A maximum atomic spin moment of 1.275 μB, with a tolerance of 0.020 μB, is to be found among 10 crystals that contain thulium. Each candidate is calculated separately with PBE in VASP. For each candidate, mean nearest-neighbour distance is already known from earlier calculations and is listed here:

```
candidate           mean nearest-neighbour distance (Å)
TmNi2B2C (I4/mmm)                                  1.85
TmAu (CsCl type)                                   3.12
TmSb (zinc blende)                                 3.04
TmMg (CsCl type)                                   3.34
TmN (rock salt)                                    2.41
TmSc (WC type)                                     3.39
TmVO4 (I4_1/amd)                                   1.82
TmFe2Si2 (I4/mmm)                                  2.43
TmSb (NiAs type)                                   3.15
TmSb (rock salt)                                   3.12
```

Since earlier results for crystals that contain thulium show that a smaller maximum atomic spin moment is mostly found together with a larger mean nearest-neighbour distance, the candidates were chosen accordingly.

TmSb (rock salt) was calculated first and gives 1.446 μB.

As the result is above the target, TmSc was chosen next for its larger mean nearest-neighbour distance (3.39 Å). This gives 1.209 μB.

From a straight line through the two most recent results, a mean nearest-neighbour distance of about 3.31 Å is expected to meet the target. TmMg, with 3.34 Å, is nearest among those left and yields 1.285 μB.

With the target of 1.275 μB matched within tolerance, the search ends at this crystal after three runs.